## Lattice parameter a of Sc3In2N5 (Immm) as a function of share of Sc replaced by Y

At which share of Sc replaced by Y does the lattice parameter a of Sc3In2N5 (Immm) reach 3.3142 Å, within 0.0090 Å? Calculations with MACE-MPA-0 in MACE answer this. Runs are possible only at 0, 33.3, 66.7 and 100 %.

The search begins with a run at 0 %, which gives 3.2559 Å. The first run sat at the edge of the available settings. Its value came out too low. All remaining candidates lie on one side, and 66.7 % is next. It yields 3.3740 Å. A straight line through the last two runs reaches the target at about 33 %. The nearest available setting is 33.3 %. It gives 3.3121 Å. This falls within the tolerance of the target value, 3.3142 Å. The search ends after three runs.